Sought is the pressure at which NbAlRu2 (Heusler) has a density of 8.977 g/cm³ (within 0.009 g/cm³). Calculations with RPBE in GPAW 26.7.0 are used for this. The runs are restricted to 0, 1.5, 3 and 4.5 GPa.

A first run at 0 GPa gives 8.918 g/cm³. Because pressure raises the density, a value that is too low indicates on which side the next setting should lie. The setting 1.5 GPa was taken and yielded 8.978 g/cm³. The target of 8.977 g/cm³ is reached within the tolerance. No further settings were tried.